Using the unnamed code with revPBE, runs for C (diamond) at different values of volume per atom are made until the band gap comes within 0.02 eV of 3.96 eV. We can run at 5.332, 5.672, 5.785 and 6.217 Å³, with nothing in between.

First run at 5.785 Å³: 4.10 eV.

Above target so far. To find out which way to go, the next run is at 5.332 Å³ and gives 4.28 eV.

Fitting a straight line to the last pair of runs points to about 6.14 Å³. At 6.217 Å³, the nearest setting on offer, the result is 3.96 eV.

Close enough to 3.96 eV. Done after three runs.